### On the biaxial strain in the (0001) plane needed for a given volume per atom in W4SeS7 (P3m1)

At which biaxial strain in the (0001) plane does the volume per atom of W4SeS7 (P3m1) reach 16.97 Å³, within 0.03 Å³? Calculations with GFN1-xTB in tblite answer this. Runs could be performed at -1, -0.5, 0, +0.5 and +1 % and at no other settings.

The search begins at 0 %, which gives 17.25 Å³. The value so far was too high. Since stretching a crystal usually gives it more volume, the next run moved to −0.5 %, which gave 17.11 Å³. By a linear estimate from the last two runs, the target lies at about −1.00 %. At −1 %, the nearest setting available, the value is 16.97 Å³. The target is reached at −1 %, which gives 16.97 Å³.